# Matching a wanted lattice parameter a within crystals with the half-Heusler structure

This section describes a search over 12 crystals with the half-Heusler structure. The target is a lattice parameter a of 6.028 Å, with a tolerance of 0.040 Å, and each lattice parameter a is computed with WC in GPAW 26.7.0, one candidate at a time.

The table below lists the mean atomic mass of each candidate, which is already known.

\begin{tabular}{lr}
\hline
candidate & mean atomic mass (u) \\
\hline
HfInAu & 163.43 \\
ZnCuN & 47.64 \\
TiMoSi & 57.30 \\
TiInAu & 119.89 \\
TaFeSb & 119.52 \\
VNiSi & 45.91 \\
ZrInAu & 134.34 \\
HfNiSn & 118.63 \\
InCuSn & 99.03 \\
MgAuSn & 113.33 \\
TiNiSi & 44.88 \\
ZrCoSb & 90.64 \\
\hline
\end{tabular}

In crystals with the half-Heusler structure, as earlier results show, the lattice parameter a is mostly larger when the mean atomic mass is higher. This served as our guide in the search.

Our first candidate, ZnCuN, gives a lattice parameter a of 5.059 Å. Too low, so we move to a higher mean atomic mass. The candidate TiInAu has 119.89 u and gives 6.257 Å. A linear estimate from the last two results gives a mean atomic mass of about 106.08 u. The closest remaining candidate is InCuSn, at 99.03 u. It gives 6.322 Å. Here the result for InCuSn went against the trend in mean atomic mass, moving away from the target. We take this into account and continue. Since the value is too high, the next choice is TiMoSi, with a lower mean atomic mass of 57.30 u. Its result is 5.918 Å. The result is below the target. We therefore pick ZrCoSb, whose mean atomic mass is higher at 90.64 u, and obtain 6.026 Å. This crystal is the one the search was after. Finding it took five runs in total.